Which of 13 crystals that contain aluminium has a volume per atom of 29.3 Å³, within 0.6 Å³? The volume per atom is calculated with PBE in the unnamed plane-wave code, one candidate at a time.

The mean atomic mass is already known for each candidate and is listed below.

```
candidate            mean atomic mass (u)
GaAl3As4 (I-42m)                     56.3
SrAl2Te3 (P6_3/mmc)                  87.4
ZrAl5N6 (P-6m2)                      25.8
AlCu2 (P4/mmm)                       51.4
Al4As3 (Cm)                          47.5
SrAlO (P4/nmm)                       43.5
Ca2Al2O3 (I2_13)                     26.0
Lu3AlAs4 (Pm-3m)                    106.4
AlC (NiAs type)                      19.5
Sc2AlF3 (P6/mmm)                     29.0
NaAl2O3 (P6/mmm)                     20.8
AlNi (P1)                            42.8
AlB2P3 (I-4m2)                       23.6
```

Earlier results for crystals that contain aluminium show that those with a higher mean atomic mass mostly have a larger volume per atom. This guides the choice of candidates.

The calculation for Ca2Al2O3, the first candidate, gives a volume per atom of 14.5 Å³. As the value is below the target, SrAl2Te3 is tried next, having a higher mean atomic mass (87.4 u). It yields 29.2 Å³. This crystal fulfils the requirement. No further candidates are examined.